### Screening crystals that contain silver by bulk modulus

Our goal is a bulk modulus of 98.97 GPa, within 2.00 GPa, among 9 crystals that contain silver. We run PET-MAD-S 1.6 in UPET on one candidate at a time. Here are the formation energies of the candidates, all from earlier calculations.

| candidate | structure | formation energy (eV/atom) |
|---|---|---|
| ZnAg2SnS4 | Pmn2_1 | -0.51 |
| Li2AlAg | F-43m | -0.23 |
| BaLaAg10 | Pmmm | -0.09 |
| Lu3ScAg4 | Im-3m | -0.31 |
| Ag2SnTe2Se | Cmc2_1 | -0.19 |
| NaAg4Cl5 | C2/m | -0.94 |
| Li4AgI5 | I4/mmm | -1.28 |
| Cu2AgSn | Pmmn | 0.07 |
| AlCuAg | P3m1 | 0.01 |

Earlier results for crystals that contain silver show that those with a higher formation energy mostly have a higher bulk modulus. We use this to guide the choice.

For Li2AlAg, the first crystal we try, the result is 47.43 GPa. That is too low, so we move to a crystal with a higher formation energy: Cu2AgSn, at 0.07 eV/atom. It gives 99.81 GPa. With this result, the crystal we were after has been found.